Target: mean nearest-neighbour distance of WS2 (P6_3/mmc) equal to 2.4075 Å (tolerance 0.0005 Å). Varied: pressure. Method: PBE+D3(BJ), VASP 6.6.1. The permitted settings are 0, 1, 2 and 3 GPa. No other values can be requested.

The first run, at 2 GPa, gives 2.4011 Å.

The current value is too low. Since pressure usually brings the atoms closer together, the next setting is 0 GPa, which gives 2.4074 Å. That lies within the tolerance, so no further runs are made.